At which pressure does the volume per atom of ZnS (wurtzite) come to 17.385 Å³, within a tolerance of 0.090 Å³? To answer this, a series of PET-OMAD-S calculations was run in UPET. Calculations are available only at 0, 2.5, 5 and 10 GPa, so the answer can be given only in terms of these settings.

Starting at 0 GPa, the first run returns 19.227 Å³.

It is established that pressure lowers the volume per atom. As the value found up to this point is too high, the search continued at 2.5 GPa, where the calculation gave 18.649 Å³.

Drawing a straight line through the two most recent runs places the target at roughly 8.0 GPa, so the next run is made at the nearest available setting, 10 GPa, and gives 17.336 Å³.

No further calculation is required, as this result already lies within the tolerance.